For Zr2Fe (I4/mcm), the aim is a mean nearest-neighbour distance of 2.440 Å, within 0.006 Å. The question is what thickness of a film with (101) faces gets there, and r2SCAN calculations in VASP answer it. Not every setting is open to calculation. Runs can be carried out at 4.2, 6.3, 8.3 and 10.4 Å only.

Starting at 6.3 Å, the calculation gives 2.506 Å.

The value is above the target. With a single point the direction is unclear, so the next run is at 4.2 Å, giving 2.439 Å. Close enough: the search is complete.